### Screening of crystals of space group Cmmm for a given formation energy

Objective: a formation energy of -0.43 eV/atom ± 0.09 eV/atom among 15 crystals of space group Cmmm. Method: PBE in CP2K 2026.2, one candidate per run. For guidance, the mean atomic mass of each candidate is known and tabulated here.

| candidate | mean atomic mass (u) |
|---|---|
| V8N5 | 37 |
| TaSbO4 | 61 |
| MoTe2S9 | 53 |
| TaAg | 144 |
| ZrHfCo4Si4 | 62 |
| HfV3 | 83 |
| Ga3Ni5 | 63 |
| Nb8N5 | 63 |
| HfGe2SnO8 | 48 |
| W2SeO9 | 49 |
| Ca2Br2O | 51 |
| Ta8N5 | 117 |
| TiTa2NbRu4 | 113 |
| VWSi2Ge2 | 73 |
| TaV | 116 |

The choice of candidates follows a trend seen earlier for crystals of space group Cmmm. Where the mean atomic mass is higher, the formation energy is mostly higher as well. Run 1: ZrHfCo4Si4, -0.74 eV/atom. Below target. The next candidate, VWSi2Ge2, has a higher mean atomic mass of 73 u and returns -0.17 eV/atom. Since the result is above target, Ga3Ni5 is chosen for its lower mean atomic mass of 63 u. It gives -0.37 eV/atom. That matches the target of -0.43 eV/atom, so this crystal is the one sought. The search is complete after three runs.